## Tuning the density of MoSi2 (I4/mmm) by changing the pressure

In this example we wanted to know at which pressure the density of MoSi2 (I4/mmm) reached 6.71 g/cm³, within 0.04 g/cm³. We answered this with LDA calculations in the unnamed plane-wave code. We could only run calculations at -2, -1, 0, 0.9, 4.5, 9, 15, 22.5 and 30 GPa, so we limited the search to these settings.

We began with a run at −2 GPa, which gave 6.39 g/cm³. We were too low at this stage. Since pressure raises the density, we moved to 0.9 GPa, on the side that should correct this. That run gave 6.47 g/cm³.

The last two runs defined a straight line, which met the target at about 9.60 GPa. We chose 9 GPa as the nearest setting, and it gave 6.69 g/cm³. Since this was close enough to the target of 6.71 g/cm³, no further runs were needed.